### Mean nearest-neighbour distance of ZrTiPb2O6 (R3m) as a function of biaxial strain in the (0001) plane

Using CP2K with LDA, we search for the biaxial strain in the (0001) plane that brings the mean nearest-neighbour distance of ZrTiPb2O6 (R3m) to 2.0333 Å within 0.0005 Å. The accessible settings are restricted to -1.6, -0.8, 0, +0.8 and +1.6 %.

A first calculation at 0 % yields 2.0317 Å. The current value is too low, and stretching a crystal usually moves its atoms apart. The search therefore moves to +0.8 %, with 2.0342 Å. No available setting reaches the target of 2.0333 Å within tolerance. The results for the neighbours 0 % and +0.8 % lie on either side, with +0.8 % closest at 2.0342 Å. A straight line between them meets the target at about +0.51 %.